Here we search for the biaxial strain in the (0001) plane that gives GaInS2 (P-3m1) a minimum direct gap of 1.030 eV, with a tolerance of 0.030 eV, by running PBE+D3 calculations in CP2K. Runs are available at -1.5, -0.75, 0 and +1.5 % and at no other settings.

A first calculation at 0 % yields 0.907 eV. The value is below the target, but a single run does not show the direction. A second run at -1.5 % gives 1.131 eV. The straight line through our last two points crosses the target near -0.82 %. Running at -0.75 %, the closest setting, gives 1.026 eV. At -0.75 % we get 1.026 eV, which meets the target. The search needed three runs.